Screening crystals of the NiAs type for a target maximum zone-centre phonon frequency without LO shift

The task is to find, among 10 crystals of the NiAs type, a crystal whose maximum zone-centre phonon frequency without LO shift is 404.34 cm⁻¹ to within 9.00 cm⁻¹. Each candidate is calculated separately using CP2K 2026.2 with PBEsol. The candidates are listed below with their known values of mean atomic mass.

\begin{tabular}{lr}
\hline
candidate & mean atomic mass (u) \\
\hline
InSn & 116.76 \\
PdSe & 92.70 \\
TiAs & 61.39 \\
NbS & 62.48 \\
RhSn & 110.81 \\
TaS & 106.50 \\
ScTe & 86.28 \\
VS & 41.50 \\
VN & 32.47 \\
PdS & 69.24 \\
\hline
\end{tabular}

Earlier results for crystals of the NiAs type indicate that the maximum zone-centre phonon frequency without LO shift tends to be lower when the mean atomic mass is higher, so I chose candidates with this in mind.

Starting with PdS, I get 224.60 cm⁻¹ for the maximum zone-centre phonon frequency without LO shift. The value is below the target. I therefore chose VN, with its lower mean atomic mass of 32.47 u, and got 630.04 cm⁻¹. From a linear estimate over the last two runs, the mean atomic mass should be about 52.94 u. The closest remaining candidate is TiAs at 61.39 u, which gives 279.82 cm⁻¹. Drawing a straight line through the two latest results suggests a mean atomic mass of roughly 51.11 u. The closest remaining crystal is VS, at 41.50 u, which yields 409.98 cm⁻¹. I therefore ended the search here, since this is the crystal I set out to find.